Adjusting strain along [110] under uniaxial stress to obtain a given uniaxial stress for HfTiPb2O6 (Fm-3m)

For HfTiPb2O6 (Fm-3m), we seek the strain along [110] under uniaxial stress that brings the uniaxial stress to 1.822 GPa, allowing a deviation of 0.400 GPa. The values come from SevenNet calculations with SevenNet-0. Calculations are available at -2.4, -1.2, +1.2 and +2.4 % and at no other settings.

A first calculation is made at +2.4 % and returns 3.763 GPa. The value so far is too high. Since more stretching needs more tensile stress, the next setting is +1.2 %, which gives 1.826 GPa. This lies within the tolerance of the target, and the search ends after two runs.